Here 8 crystals of space group I-42m that contain sulfur are screened for an elastic constant C11 of 74.6 GPa, within 1.0 GPa. The elastic constant C11 of each candidate is computed separately with PET-OMat-S in UPET 0.3.1.

For each candidate, the formation energy is available from earlier calculations. The table that follows gives these values.

| candidate | formation energy (eV/atom) |
|---|---|
| LiAg2PS4 | -0.439 |
| TiCdCu2S4 | -0.709 |
| Li2Cu2SnS4 | -0.501 |
| GaAgHg2S4 | -0.320 |
| AlAgHg2S4 | -0.444 |
| NaAg2PS4 | -0.443 |
| Zn2InCuS4 | -0.654 |
| Mg2AlCuS4 | -1.110 |

The choice of candidates rests on earlier results for crystals of space group I-42m that contain sulfur. In these, the elastic constant C11 is mostly lower where the formation energy is higher. The first calculation is for NaAg2PS4. It yields an elastic constant C11 of 65.7 GPa. Being below the target, this calls for a candidate with a lower formation energy. Zn2InCuS4, at -0.654 eV/atom, gives 91.2 GPa. Line through the last two results: formation energy ≈ -0.517 eV/atom. Nearest candidate left is Li2Cu2SnS4 at -0.501 eV/atom. It gives 70.8 GPa. The search ended after three runs without a match. The results so far and the rule that guided the search place the wanted crystal at a formation energy between -0.654 eV/atom and -0.501 eV/atom. None of the untried candidates has a formation energy in that interval. The closest result was that of Li2Cu2SnS4, at 70.8 GPa.